Target minimum direct gap of BeO (wurtzite): search over the thickness of a film with (11-20) faces

This search seeks the thickness of a film with (11-20) faces for which the minimum direct gap of BeO (wurtzite) equals 8.332 eV within 0.007 eV. All runs are PBE0@PBE calculations in GPAW. The geometries used here come from an earlier relaxation with PBEsol. Only the settings 5.4, 8.1, 10.8 and 13.5 Å are available for calculation.

Starting at 5.4 Å, the result is 8.233 eV.

A value that is too low at the end of the range leaves only one direction open. This was the case for the first run. The next run used 8.1 Å. The calculation gave 8.329 eV. The deviation from 8.332 eV is within the tolerance. In total, the search took two runs.